This search looks for the strain along [100] under uniaxial stress at which the transverse strain of HfO2 (P2_1/c) equals -0.4 %, to within 0.1 %. All runs are done with SevenNet-l3i5 in SevenNet 0.13.0. Runs can only be done at -3, -1.5, +1.5 and +3 %.

The search starts at +3 %. The result is -0.8 %. So far the result is too low. It is known that a crystal that is stretched in one direction usually shrinks across it. This points to -1.5 % as the next setting, which gives 0.4 %. A straight line through the last two runs reaches the target at about +1.5 %. The nearest available setting is +1.5 %, which gives -0.4 %. This result is close enough to the target, so no further run is needed.